**Strain along [001] under uniaxial stress required for a target mean nearest-neighbour distance in In6AsP5 (Cm)**

A target mean nearest-neighbour distance of 2.5885 Å, with a tolerance of 0.0003 Å, is set for In6AsP5 (Cm). The required strain along [001] under uniaxial stress is located by calculations with GFN1-xTB in tblite. The available settings are limited to -2, -1, 0, +1 and +2 %.

A first run is made at 0 % and gives 2.5864 Å. The value obtained so far is too low. Since stretching a crystal usually moves its atoms apart, +2 % was run next, and 2.5892 Å was obtained. The target is enclosed by the runs at 0 % and +2 %, so +1 % is calculated next and gives 2.5885 Å. With this, 2.5885 Å is reached within the tolerance, and no further setting is tried.